Looking for a minimum direct gap of 2.372 eV within 0.060 eV among 9 crystals that contain niobium, calculating one candidate at a time with PBE in CP2K 2026.2. Structures come from an earlier relaxation with PBE+D3(BJ).

We already have the mean atomic mass for all candidates, listed here:

```
candidate         mean atomic mass (u)
NbIBrO (C2)                         79
TaNbH2O6 (R3)                       37
NbCl5 (I4/m)                        45
NaNbSb2O6 (P4mm)                    46
Nb2BiSbCl16 (C2)                    54
NbCl5 (P2_1/c)                      45
TaNbMo2O11 (R3m)                    43
NbBiC2 (R3m)                        81
NbBr2Cl2 (Cm)                       65
```

Earlier results for crystals that contain niobium show that those with a higher mean atomic mass mostly have a smaller minimum direct gap, which helps pick the next candidate.

Nb2BiSbCl16 goes first and gives 1.581 eV.

Too low, so we chose TaNbH2O6, with a lower mean atomic mass of 37 u. It gives 2.873 eV.

The last result is above the target, so the search moves to a higher mean atomic mass. NbCl5 (I4/m), with 45 u, gives 1.679 eV.

The linear estimate points to a mean atomic mass of about 40 u. Closest among the rest is TaNbMo2O11, with 43 u. Result: 2.371 eV.

This is the crystal we were looking for, found after four runs.